This study seeks the biaxial strain in the (001) plane that brings the density of LuAlNiRe (F-43m) to 11.82 g/cm³, within 0.02 g/cm³, by means of PBEsol calculations with CP2K. In the present work, only the settings 0, +1.2, +2.4 and +3.6 % were accessible to calculation.

An initial calculation at 0 % yields 12.05 g/cm³.

The value obtained so far is too high. Since stretching a crystal usually lowers its density, the next run used +2.4 %, which gave 11.82 g/cm³. This value lies within the tolerance, and the search therefore ends after two runs.